A search among crystals of two elements for a chosen density

Calculations with HSE12 in the unnamed code were made, one candidate at a time, to find which of 8 crystals of two elements reached a density of 6.420 g/cm³, within 0.400 g/cm³.

Each candidate's mean atomic mass was available in advance and is shown in the table below.

```
candidate,structure,mean atomic mass (u)
Al8Co,I4/mmm,30.53
NbRh3,Cu3Au type,100.41
Ga2Te5,I4/m,111.06
In2Au,antifluorite,142.20
AgPt,P4/nmm,151.48
TeO3,R-3c,43.90
Ru8W,I4/mmm,110.27
Pt2B,Pnnm,133.66
```

In selecting candidates, I relied on the trend found earlier for crystals of two elements: those with a higher mean atomic mass mostly showed a higher density.

The first candidate was NbRh3, whose density came out as 11.793 g/cm³. This was too high, so a crystal with a lower mean atomic mass was tried next: TeO3, with a mean atomic mass of 43.90 u. It gave 6.383 g/cm³. This crystal therefore matched the target of 6.420 g/cm³, and the search was complete after two runs.